**Searching among carbon-doped crystals for a given gap between filled and empty levels**

Candidates from a set of 12 carbon-doped crystals are calculated in turn, with HSE06 in the unnamed plane-wave code, until one has a gap between filled and empty levels within 0.1 eV of 2.3 eV. The table lists the change in volume per atom of each candidate, taken from earlier calculations.

| candidate | crystal structure | defect | change in volume (%) |
|---|---|---|---|
| Hg2SiGeP4 | I-4 | C-doped, cell of 40 atoms | -2.375 |
| Bi2SeO2 | I4/mmm | C-doped, cell of 25 atoms | 6.498 |
| ZnAlNO | Pca2_1 | C-doped, cell of 32 atoms | 1.137 |
| PbTiO3 | P4mm | C-doped, cell of 30 atoms | 0.767 |
| SrTiO3 | I4/mcm | C-doped, cell of 40 atoms | 1.981 |
| ZnTe | zinc blende | C-doped, cell of 32 atoms | -1.834 |
| GaCuSe2 | I-42d | C-doped, cell of 40 atoms | -3.056 |
| CaPdBN | P4/nmm | C-doped, cell of 32 atoms | 0.368 |
| ZrSiO4 | I4_1/amd | C-doped, cell of 36 atoms | 1.318 |
| ZnS | P6_3mc | C-doped, cell of 32 atoms | -1.512 |
| SiO2 | P4_2/mnm | C-doped, cell of 48 atoms | 1.444 |
| CuSbS2 | Pnma | C-doped, cell of 32 atoms | -1.673 |

The choice is guided by earlier results for carbon-doped crystals. In these, a larger change in volume per atom mostly accompanies a larger gap between filled and empty levels.

For the first candidate, C-doped ZnS, the calculated gap between filled and empty levels is 1.7 eV. A value below the target calls for a larger change in volume per atom. The choice is C-doped PbTiO3, whose change in volume per atom is 0.767 %, and its result is 1.4 eV. C-doped PbTiO3 does not follow the expected trend, since its result lies further from the target. The change in volume per atom is not the only influence. The search is continued. Since the value is too low, the search moves to a larger change in volume per atom. C-doped SrTiO3, with 1.981 %, gives 2.3 eV. This crystal is the one sought, and the search ends.